### Setting biaxial strain in the (100) plane to reach a chosen band gap in BaPI (Cc)

For BaPI (Cc), the question is which biaxial strain in the (100) plane yields a band gap of 0.722 eV, within 0.010 eV. The answer is sought through HSE06@PBE calculations performed with GPAW. Prior to these calculations, all structures were relaxed using PBEsol. Only the settings -2.4, -1.2, 0, +1.2 and +2.4 % are accessible to the calculations.

Starting at 0 %, the value obtained is 0.885 eV. Being too high, the result calls for a second run to establish the direction. At -2.4 %, the value is 0.717 eV.

The value is sufficiently close to the target of 0.722 eV, and the search is complete after two runs. Interpolation between the calculated points gives about -2.33 % for a value of exactly 0.722 eV.